Which of 12 crystals of space group P-3m1 has a maximum zone-centre phonon frequency without LO shift of 494 cm⁻¹, within 20 cm⁻¹? The maximum zone-centre phonon frequency without LO shift is calculated with PBE in VASP 6.6.1, one candidate at a time.

The following table gives the mean atomic mass, known in advance, for all candidates:

| candidate | mean atomic mass (u) |
|---|---|
| TaAlN2 | 59.0 |
| KAgBr2 | 76.7 |
| NiAuSb2 | 124.8 |
| Sc2O3 | 27.6 |
| RuMoN2 | 56.3 |
| In3Pt2 | 146.9 |
| CsAu3O2 | 126.0 |
| SnPb2Se3 | 128.3 |
| Ni2RuSi6 | 43.0 |
| K2PtF6 | 43.0 |
| ScGaCu2O4 | 38.2 |
| Pb3Se2S | 135.3 |

For crystals of space group P-3m1, mean atomic mass and maximum zone-centre phonon frequency without LO shift mostly move in opposite directions in earlier results. A higher mean atomic mass thus points to a lower maximum zone-centre phonon frequency without LO shift. This rule is limited to crystals of space group P-3m1.

The search begins with Sc2O3. The result is 536 cm⁻¹.

This is too high. The next candidate should have a higher mean atomic mass. ScGaCu2O4, at 38.2 u, gives 713 cm⁻¹.

With ScGaCu2O4, the value went the wrong way. The mean atomic mass alone does not decide the outcome. We go on. Since the result is too high, the next choice is KAgBr2, with a higher mean atomic mass of 76.7 u. The calculation gives 138 cm⁻¹.

A straight line through the last two results puts the target at a mean atomic mass of about 52.9 u. Of the remaining candidates, RuMoN2 comes nearest, at 56.3 u. It gives 504 cm⁻¹.

This crystal meets the target. No further candidates are needed.